**Dependence of the density of B3Sb2P (P3m1) on biaxial strain in the (0001) plane**

Calculations with PBEsol in ABINIT are used to find the biaxial strain in the (0001) plane at which the density of B3Sb2P (P3m1) is 5.229 g/cm³, within 0.010 g/cm³. Runs can be performed at -1, 0, +1 and +2 % and at no other settings.

The first run, at 0 %, gives 5.412 g/cm³.
The current value is too high. It is known that stretching a crystal usually lowers its density. The search therefore moves to +1 %, which yields 5.320 g/cm³.
From a linear estimate based on the last two runs, the target lies at about +2.0 %. The next run is therefore made at +2 %, the nearest available setting, and gives 5.229 g/cm³.
The target, 5.229 g/cm³, is thus reached within the tolerance after three runs.